Volume per atom of Ga2O3 (R-3c) as a function of biaxial strain in the (10-10) plane

At which biaxial strain in the (10-10) plane does the volume per atom of Ga2O3 (R-3c) reach 9.67 Å³, within 0.02 Å³? Calculations with SevenNet-0 in SevenNet 0.13.0 answer this. The available settings are -3.6, -2.4, -1.2 and 0 %, and no others.

Start at 0 %. The result is 10.05 Å³. So far the value is too high. Since stretching a crystal usually gives it more volume, we move to -1.2 %. The result is 9.92 Å³. A linear estimate from the last two runs gives about -3.5 %. The closest setting we can use is -3.6 %. The result is 9.68 Å³. The result is close enough to 9.67 Å³. The search ends after three runs.